### Selecting from point defects in crystals that contain germanium by maximum gap near the Fermi level

To find a maximum gap near the Fermi level of 0.38 eV within 0.06 eV among 8 point defects in crystals that contain germanium, candidates are calculated one at a time with r2SCAN in VASP. Earlier calculations give the following values of distance to the site's neighbours for the candidates.

| candidate | crystal structure | defect | mean distance to neighbours (Å) |
|---|---|---|---|
| PbGeO3 | cubic perovskite | 25% Ga | 2.645 |
| Al4GeO8 | C2/m | Sn-doped, cell of 26 atoms | 2.163 |
| Si4GeSn | P3m1 | 4.17% P | 2.488 |
| Si2GeSnO8 | Pm | 6.25% N | 1.855 |
| Si3Ge5 | Pmm2 | As-doped, cell of 32 atoms | 2.497 |
| GeCS4 | I-4 | Sb-doped, cell of 30 atoms | 2.547 |
| GeSnO4 | Cmmm | 12.5% Ta | 2.000 |
| Si6Ge5C | Cm | 6.67% P | 2.310 |

Among point defects in crystals that contain germanium, a larger distance to the site's neighbours has mostly gone with a smaller maximum gap near the Fermi level in earlier results. The choice is guided by this. The first candidate, Si4GeSn with 4.17% P, gives 0.28 eV. The value falls short of the target, so Si6Ge5C with 6.67% P, with a smaller distance to the site's neighbours of 2.310 Å, comes next and gives 0.36 eV. This result is within tolerance of the target, so this is the crystal sought.